This search finds the biaxial strain in its plane for which PtSnSe4 (single layer) reaches an ionisation energy of 5.59 eV, with a tolerance of 0.02 eV. Runs use PBEsol in GPAW. Geometries come from an earlier relaxation with PBE. The available settings are limited to -3, -1.5, 0, +1.5 and +3 %. No other values can be run.

A first calculation at +3 % yields 5.73 eV.

The first run already used a setting at the end of the range, and its value came out too high. That leaves only the settings on one side of it, so the next run uses 0 %. It gives 5.53 eV.

From a straight line through the last two points, the target lies near +0.9 %. At +1.5 %, the nearest setting, the result is 5.63 eV.

Look at 0 % and +1.5 %. No other setting lies between them. The target of 5.59 eV falls between their results. But both results miss the tolerance. So the search ends with +1.5 % as the closest, at 5.63 eV. Drawing a straight line between the two results gives about +0.9 %.